Here 16 crystals of space group Cm that contain oxygen are screened for a band gap of 3.295 eV, with a tolerance of 0.100 eV, by calculating one candidate after the other with PBEsol in VASP 6.6.1. The table below lists the formation energy for each candidate, taken from earlier calculations.

```
candidate     formation energy (eV/atom)
ThZrTiO6                         −3.5285
CaMg2ZnCd2O6                     −1.9481
HfIn2GeO7                        −2.1668
Ba3SrCu4O8                       −1.7592
SrHfTa2O8                        −3.1128
ZrTi3SO7                         −2.8766
Mg3HgO4                          −2.0585
MgVPO6                           −2.4135
TaNbW2S5O3                       −1.2147
KZrTiSnO6                        −2.3884
YAlO3                            −3.1947
AlGa2BiO6                        −1.9549
Zn2CuO3                          −1.1076
LiTiV2O6                         −2.5659
MgCoHg2O4                        −0.9062
SrHfTaNbO8                       −3.0731
```

Earlier results for crystals of space group Cm that contain oxygen show that those with a higher formation energy mostly have a smaller band gap, which helps guide the choice of the next candidate.

The first candidate is ZrTi3SO7, and its band gap comes out at 1.810 eV.

The value falls short, so the next choice is ThZrTiO6, whose formation energy of −3.5285 eV/atom is lower. Its result is 3.248 eV.

That matches the target of 3.295 eV, and the search ends after two runs.